The task is to find, among 11 crystals with the rock-salt structure, a crystal whose entropy at 298 K lies within 1.00 J/(K·mol of atoms) of 35.51 J/(K·mol of atoms). Candidates are calculated one after the other with PET-OMAD-S in UPET 0.3.1. The following table lists the volume per atom of each candidate, taken from earlier calculations.

| candidate | volume per atom (Å³) |
|---|---|
| YBi | 30.3 |
| KBr | 35.1 |
| CsBr | 46.4 |
| NaCl | 22.1 |
| BaSe | 35.3 |
| TaC | 10.9 |
| InAs | 22.6 |
| LiBr | 19.8 |
| ScAs | 19.8 |
| RbBr | 40.1 |
| NaBr | 26.1 |

The search is guided by earlier results for crystals with the rock-salt structure, in which those with a larger volume per atom mostly also have a higher entropy at 298 K.

The first result is that of RbBr: 54.42 J/(K·mol of atoms).

The result is too high. Turning to a smaller volume per atom, the next candidate is NaCl (22.1 Å³), which gives 36.16 J/(K·mol of atoms).

The search ends here, as this crystal is the one that was looked for.